The task is to find the share of Zn replaced by Mg that brings the volume per atom of Zn2TeSe (I-42d) to 27.6 Å³ within 0.2 Å³. To this end, calculations were performed with PBEsol in VASP. It should be noted that results can be obtained only at 0, 25, 50, 75 and 100 %.

The initial run was made at 100 % and produced 29.5 Å³. The first run used the setting at one end of the range, and its value came out too high. That leaves only the settings on one side, so 50 % is tried next. It gives 27.2 Å³.

The target is bracketed by the runs at 50 % and 100 %. An intermediate setting, 75 %, gives 28.4 Å³. No setting was found. The settings 50 % and 75 % are neighbours, and their results enclose the target of 27.6 Å³, but each lies outside the tolerance. The result of 50 %, 27.2 Å³, is the closer one. By linear interpolation, the target corresponds to approximately 58 %.